Calculations with PBEsol in GPAW 26.7.0 determine the share of Ge replaced by C at which SiGe (zinc blende) has a Young's modulus of 136 GPa, to within 8 GPa. The available settings are limited to 0, 25, 75 and 100 %.

First run, at 75 %: 258 GPa. The value is too high, and one run does not show the direction. A second run at 100 % gives 436 GPa. The value moved away from the target, so the next run is on the other side, at 25 %. It gives 156 GPa. The step was in the right direction but too small. At 0 %, further along, the result is 137 GPa. This meets the target of 136 GPa within tolerance, so no further runs are needed.

The table gives every run in chronological order.

| share replaced (%) | Young's modulus (GPa) |
|---|---|
| 75 | 258 |
| 100 | 436 |
| 25 | 156 |
| 0 | 137 |